This search uses PBEsol in SIESTA to find out at which biaxial strain in the (100) plane the band gap of TaAlO4 (Cmmm) comes to 1.879 eV, within 0.009 eV. For this, the options are -1, 0, +1 and +2 %, with nothing outside that list.

The search opens with a run at 0 %. The result is 1.768 eV. The value is too low so far. One run is not enough to tell which direction helps, so we try +1 % next, which gives 1.828 eV. A straight line through the last two runs reaches the target at about +1.8 %. The nearest available setting is +2 %, which gives 1.883 eV. This is close enough to 1.879 eV, and the search ends.